### A crystal with the wanted shear modulus, picked from crystals that contain silicon

Which of these 11 crystals that contain silicon has a shear modulus of 35.2 GPa, give or take 7.0 GPa? We work through them one by one with PET-OMAD-S runs in UPET.

Earlier calculations give the formation energy for all candidates, collected in this table.

```
candidate    structure  formation energy (eV/atom)
Ta2SiGe3            C2                      -0.363
Si5Ge             P3m1                       0.006
Zr2SiC          Pmc2_1                      -0.582
Si5Ge4Sn           R3m                       0.051
Si12GeC3            Pm                       0.218
HfPdSi            Pnma                      -1.023
Si3N4            Fd-3m                      -1.180
CaCu2SiTe4       I-42m                      -0.342
SiC           wurtzite                      -0.268
MgSiSbAs    I2_12_12_1                      -0.135
SiGe4Sn          I-4m2                       0.045
```

For crystals that contain silicon, past results show formation energy and shear modulus mostly moving in opposite directions: a higher formation energy, a lower shear modulus. That steers the search.

Si5Ge goes first and gives 48.8 GPa.

Since the value exceeds the target, the next candidate is SiGe4Sn, whose formation energy is higher at 0.045 eV/atom. Its result is 32.1 GPa.

So this crystal is the one the search was after. Done after two runs.